The question is which of 9 crystals of three elements has a band gap of 0.34 eV, within 0.07 eV. The band gap is calculated for one candidate at a time, with WC in PySCF. The structures used here were not relaxed with the same method. Their relaxation had been done with r2SCAN. For every candidate, the mean atomic mass is known beforehand. The following table gives it.

```json
[
  {"candidate": "K2As4S7 (C2/c)", "mean atomic mass (u)": 46.3},
  {"candidate": "LaAgSb2 (P4/nmm)", "mean atomic mass (u)": 122.6},
  {"candidate": "CuRhMo2 (P4mm)", "mean atomic mass (u)": 89.6},
  {"candidate": "AlHO2 (Pmn2_1)", "mean atomic mass (u)": 15.0},
  {"candidate": "Al3InAs4 (P-43m)", "mean atomic mass (u)": 61.9},
  {"candidate": "ZnPbSe2 (P4mm)", "mean atomic mass (u)": 107.6},
  {"candidate": "Cd2HgS3 (P3m1)", "mean atomic mass (u)": 86.9},
  {"candidate": "ZnHgS2 (P6_3mc)", "mean atomic mass (u)": 82.5},
  {"candidate": "PdSeS (P2_13)", "mean atomic mass (u)": 72.5}
]
```

Earlier results for crystals of three elements help here. In them, mean atomic mass and band gap mostly move in opposite directions. The choice of candidate follows from this.

The search begins with Cd2HgS3, which gives 0.26 eV. The value lies below the target. So the next candidate should have a lower mean atomic mass. We take ZnHgS2, whose mean atomic mass is 82.5 u. The result is 0.30 eV. This is within the tolerance of the target. This crystal is the one we were looking for.